We wish to determine the strain along [0001] under uniaxial stress for which Sc2AlInN4 (R-3m) has a uniaxial stress of 3.91 GPa, allowing a tolerance of 0.80 GPa. Each trial is a calculation with PBEsol, carried out in Quantum ESPRESSO. Only the settings -2, -1, +1 and +2 % may be used for runs. Intermediate values are not accessible.

At +2 %, the initial run gives 7.63 GPa. We know from physics that more stretching needs more tensile stress. With the present value too high, the appropriate next setting is -1 %, and the calculation there gives -3.85 GPa. From a linear estimate based on the last two runs, the target should be reached at about +1.0 %. The run at +1 %, the nearest possible setting, gives 3.89 GPa. The result therefore meets the target within the tolerance. In total, three runs were needed.

We now collect the runs described above in a single table, keeping the order in which they were made.

```json
[
  {"strain (%)": 2, "uniaxial stress (GPa)": 7.63},
  {"strain (%)": -1, "uniaxial stress (GPa)": -3.85},
  {"strain (%)": 1, "uniaxial stress (GPa)": 3.89}
]
```